Goal: find, among 12 crystals that contain selenium, a crystal whose density is 5.6 g/cm³ within 0.1 g/cm³. Calculations use PET-OMat-S in UPET 0.3.1, one candidate at a time.

For guidance, the table gives the known mean atomic mass of every candidate.

```
candidate,structure,mean atomic mass (u)
NiAgSe2S2,P2/m,64.77
MgSc2Se4,spinel,61.44
InAgAuBSe4,I-4,93.29
Mg3Te2Se,P-3m1,67.85
GeSb2Te2Se2,Imm2,104.18
Al4GaHgSe8,F-43m,72.14
InCuSeS,C2,72.35
SnPb3Te2Se2,C2/m,144.18
Lu4Se3S,Pm-3m,121.11
Cd6TeSe2S3,Cm,88.02
Mg3ZnSe4,P-43m,56.77
CdPb3Se4,R-3m,131.24
```

Earlier results for crystals that contain selenium show that those with a higher mean atomic mass mostly have a higher density. This guides the choice among the candidates. For SnPb3Te2Se2, the first candidate, the calculated density is 7.5 g/cm³. The result lies above the target, so the search moves to a lower mean atomic mass. GeSb2Te2Se2, at 104.18 u, gives 5.7 g/cm³. Found it. This crystal meets the tolerance after two runs.